A target Young's modulus among crystals of three elements

Which of 8 crystals of three elements has a Young's modulus of 43.06 GPa, within 10.00 GPa? We calculate the Young's modulus for one candidate at a time, using PBEsol in the unnamed plane-wave code.

For every candidate, the volume per atom is already known from earlier calculations. Here they are.

\begin{tabular}{lr}
\hline
candidate & volume per atom (Å³) \\
\hline
CoNiCu (P3m1) & 10.7 \\
GaFeO3 (R32) & 9.9 \\
TaAg3Pt (Cm) & 16.3 \\
GaIn3Se4 (Cmmm) & 23.6 \\
WMoC (I-4m2) & 12.1 \\
NaBiO3 (R-3c) & 13.3 \\
ZrMoN (P3m1) & 13.8 \\
AlB2N3 (Cmc2\_1) & 7.2 \\
\hline
\end{tabular}

For crystals of three elements, earlier results suggest a pattern. Where the volume per atom is larger, the Young's modulus is mostly lower. We let this guide the search.

We begin with TaAg3Pt. Its Young's modulus comes out as 165.26 GPa.

The value is above the target. We therefore choose GaIn3Se4, which has a larger volume per atom of 23.6 Å³, and obtain 48.77 GPa.

This crystal meets the target of 43.06 GPa. The search took two runs.